The aim is to find the biaxial strain in the (010) plane at which Si3Sn (Fmm2) has a density of 3.490 g/cm³, to within 0.006 g/cm³. Each trial setting is calculated with PBEsol using VASP. Runs are available at -1.5, -0.75, 0, +0.75 and +1.5 % and at no other settings.

The first run, at 0 %, gives 3.434 g/cm³. The value obtained so far is too low. Since stretching a crystal usually lowers its density, the next run uses -0.75 %, which gives 3.462 g/cm³. A straight line through the last two runs reaches the target at about -1.50 %. The nearest available setting is -1.5 %, which gives 3.492 g/cm³. With this result inside the tolerance, we stop after three runs.